Among 12 crystals that contain carbon, I looked for one with a density of 9.053 g/cm³ within 0.200 g/cm³, calculating the density with PET-MAD-S 1.6 in UPET for one candidate at a time.

The mean atomic mass of each candidate is already known and is listed in the table below.

| candidate | structure | mean atomic mass (u) |
|---|---|---|
| Zr2InC | P6_3/mmc | 77 |
| Ti3CN2 | I4/mmm | 31 |
| Al5C3N | P6_3mc | 21 |
| AgCNO | R3m | 37 |
| Ta2SiC | Pmmn | 100 |
| Zr3Hf3CN5 | Cm | 74 |
| Ti4TaC5 | R-3m | 43 |
| Zr2Mo2SiC3 | P6_3mc | 55 |
| ZnCd2C3N6 | C2/m | 34 |
| Nb5Ge2SnC2 | R3m | 75 |
| MgNi3C | Pm-3m | 42 |
| TiVWC2 | R3m | 61 |

Earlier results for crystals that contain carbon show that those with a higher mean atomic mass mostly have a higher density. I used this trend to guide the choice of candidates.

I began with Ti3CN2 and found a density of 5.196 g/cm³. That is too low. Moving to a higher mean atomic mass, I calculated TiVWC2, whose mean atomic mass is 61 u, and found 9.185 g/cm³. This agrees with 9.053 g/cm³ within the tolerance, so no further candidates needed to be examined.